A search of films that contain thorium for a chosen surface energy

The question is which of 9 films that contain thorium has a surface energy of 0.60 J/m², within 0.03 J/m². The surface energy is calculated with PBEsol in the unnamed plane-wave code, one candidate at a time.

The table below lists the mean nearest-neighbour distance for each candidate, taken from earlier calculations.

```
candidate,crystal structure,film,mean nearest-neighbour distance (Å)
ThGeO4(110),I4_1/amd,12.8 Å,1.86
ThCoSi3(100),I4mm,6.2 Å,2.39
ThGaSi(100),I-4m2,4.2 Å,2.63
ThCu2Si2(100),P4/nmm,6.1 Å,2.50
ThSb2(100),P4/nmm,4.4 Å,2.99
ThSi2(110),I4_1/amd,5.8 Å,2.59
ThRhSi3(100),I4mm,4.2 Å,2.53
ThBaTe4(110),C2/m,11.4 Å,3.06
Th2CoN3(100),Immm,3.5 Å,2.04
```

Earlier results for films that contain thorium point to a tendency for the surface energy to be lower when the mean nearest-neighbour distance is larger, and the search makes use of this.

The crystal ThSb2(100) comes first, and its surface energy turns out to be 0.97 J/m². The value is too high, which points to a larger mean nearest-neighbour distance. The next choice, ThBaTe4(110) at 3.06 Å, yields 0.60 J/m². This result lies within the tolerance, and the crystal is the one sought.